I searched for the biaxial strain in the (100) plane at which the minimum direct gap of Sc2GeTe3Se (Imm2) is 0.42 eV, give or take 0.02 eV, using PBE in CP2K. For the setting itself, the options are limited to 0, +1.5, +3 and +4.5 %.

I started at 0 %, which gave 0.33 eV. Because the starting run was at the edge of the settings and fell short, the candidates narrowed to one side. Running +1.5 % gave 0.42 eV. Since that falls inside the tolerance, no further runs were needed. In total it took two runs.